Tuning the volume per atom of NbP (I4_1md) through the share of Nb replaced by Ta

To find the share of Nb replaced by Ta at which NbP (I4_1md) attains a volume per atom of 15.94 Å³, within 0.01 Å³, we performed a series of PBE calculations with the unnamed code. Since runs are possible only at 0, 25, 50, 75 and 100 %, the answer is restricted to these values.

An initial calculation at 75 % yields 15.90 Å³. With the value below the target and only one run available, we probed the dependence with a calculation at 100 %, which gives 15.87 Å³. From a linear estimate through the previous two runs, the target should lie at about 42 %. The closest setting that can be used is 50 %, and it gives 15.94 Å³. This result, 15.94 Å³ at 50 %, lies within the tolerance of the target, so the search ends after three runs.